Selecting from crystals that contain antimony a crystal of given effective electron mass

Calculations with VASP 6.6.1, using r2SCAN+rVV10, are performed candidate by candidate in order to find which of 16 crystals that contain antimony has an effective electron mass of 0.715 mₑ, within 0.020 mₑ. The band gap of every candidate is already known from previous calculations. The values are as follows.

| candidate | band gap (eV) |
|---|---|
| Al2SbAs (P3m1) | 0.7 |
| GeBiSb3S7 (P3m1) | 0.6 |
| ScSbTeSe2 (R3m) | 0.9 |
| Ge2BiSbS5 (P3m1) | 0.7 |
| Al3Sb2As (P3m1) | 0.8 |
| Al3SbAs2 (P3m1) | 1.0 |
| Sb4Te3S3 (Cm) | 0.8 |
| InBSbP (R3m) | 0.6 |
| MnSb2F12 (P-1) | 2.4 |
| Sn3Sb6Te7Se5 (P1) | 0.4 |
| ScPbSbBr2 (P-6m2) | 0.8 |
| CsKAgSbCl6 (F-43m) | 1.5 |
| GeBi2Sb2Se7 (P3m1) | 0.4 |
| LiYRhSb (F-43m) | 0.9 |
| Al2SbAs (R3m) | 0.9 |
| AlSbP2 (Cm) | 0.6 |

Among crystals that contain antimony, a larger band gap has generally gone together with a larger effective electron mass in earlier results. The search makes use of this. For Sn3Sb6Te7Se5, the first crystal calculated, the effective electron mass is 0.176 mₑ. The next candidate, CsKAgSbCl6, has a larger band gap, namely 1.5 eV, since the last result was too low. Its value is 0.362 mₑ. The value lies below the target, and MnSb2F12, whose band gap of 2.4 eV is larger, is tried next. The result is 0.716 mₑ. This crystal therefore meets the requirement, and the search is complete.